Here the question is which of 12 films with (110) faces reaches an electron affinity of 4.258 eV within 0.100 eV, answered by calculating one candidate at a time with HSE06 in Quantum ESPRESSO 7.5. All crystal structures were relaxed beforehand with PBE.

Each candidate's band gap has been obtained in earlier calculations. The values are summarised in the following table.

```
candidate	crystal structure	film	band gap (eV)
CsRb2I3(110)	–	10 Å, Rb at the surface	3.9
AlP(110)	zinc blende	15.6 Å	2.0
KNa2Cl3(110)	–	8 Å, Na at the surface	4.6
Rb2KCl3(110)	–	8 Å, Rb at the surface	5.2
CsI(110)	–	10 Å, Cs at the surface	4.1
KBH4(110)	F-43m	9.4 Å	6.4
BP(110)	zinc blende	8.0 Å	1.4
SrS(110)	rock salt	12.8 Å	3.0
Si(110)	Ia-3	14.1 Å, H-capped	0.4
KCl(110)	–	8 Å, K at the surface	5.3
LiH(110)	rock salt	8.5 Å	4.2
ScN(110)	rock salt	9.6 Å	1.4
```

Earlier results for films with (110) faces show that those with a larger band gap mostly have a smaller electron affinity. This trend guided the choice of candidates.

The search opens with ScN(110), whose electron affinity comes out at 2.504 eV.

Below target. Next is Si(110), chosen for its smaller band gap (0.4 eV), with the result 4.159 eV.

The search thus ends with this crystal, which meets the target within the tolerance.